Finding the pressure that gives CdS (zinc blende) the wanted shortest interatomic distance

For CdS (zinc blende), we search for the pressure that gives a shortest interatomic distance of 2.551 Å within 0.003 Å, calculating each setting with r2SCAN in the unnamed code. Keep in mind that calculations are available only at -1, 0, 3, 15, 30, 50, 75 and 100 GPa, so the answer has to be one of these settings.

The first run, at 0 GPa, gives 2.546 Å.

So far the result is too low. Recall that pressure usually brings the atoms closer together. Following that, we try -1 GPa next and obtain 2.560 Å.

Neither -1 GPa nor 0 GPa gives a result within the tolerance, although the target of 2.551 Å lies between them and they are adjacent settings. The closest result is the one for 0 GPa, namely 2.546 Å. A straight-line estimate between the two places the target at about -0.4 GPa.